At what thickness of a film with (110) faces does the density of states near the Fermi level of Ti2Ag (I4/mmm) reach 1.41 states/eV per atom, to within 0.01 states/eV per atom? We answer this with calculations using LDA in SIESTA. The settings at which a run can be made are 4, 8.1, 12.1 and 16.1 Å, and none besides.

We begin at 4 Å and obtain 1.45 states/eV per atom. The opening run, at an extreme setting, gave too high a value. That leaves settings on a single side. Next is 12.1 Å, with a result of 1.32 states/eV per atom. Since the target falls between the values found at 4 Å and 12.1 Å, we try 8.1 Å, which sits between them, and obtain 1.41 states/eV per atom. This is within the tolerance, so the search stops here.